## Finding the pressure that gives Ba4Zr3TiO12 (P4/mmm) a desired mean nearest-neighbour distance

We want to find the pressure at which Ba4Zr3TiO12 (P4/mmm) has a mean nearest-neighbour distance of 2.2260 Å, to within 0.0020 Å, using r2SCAN calculations in VASP. Calculations are available only at the following settings: 0, 2, 4, 6 and 8 GPa.

Starting at 4 GPa, the result is 2.2091 Å.

With the result too low, we can rely on a simple physical fact: pressure usually brings the atoms closer together. The setting that this suggests next is 0 GPa, and it gives 2.2252 Å. This is close enough to 2.2260 Å to end the search, which took two runs in total.